# Tuning the lattice parameter b of PtIr5W6 (Pmm2) by pressure

At which pressure does PtIr5W6 (Pmm2) have a lattice parameter b of 13.41 Å, within 0.01 Å? This is determined with r2SCAN calculations in VASP 6.6.1. Calculations can be set up at 0, 2.5, 5 and 10 GPa and at no other settings.

At 5 GPa, the result is 13.35 Å. Pressure usually shortens the lattice parameters. As the value is too low, 2.5 GPa is the next setting to try. It gives 13.38 Å. A linear estimate from the last two runs puts the target at about 0.0 GPa. The run at 0 GPa, the closest setting, gives 13.41 Å. With this result inside the tolerance, the search ends. It took three runs.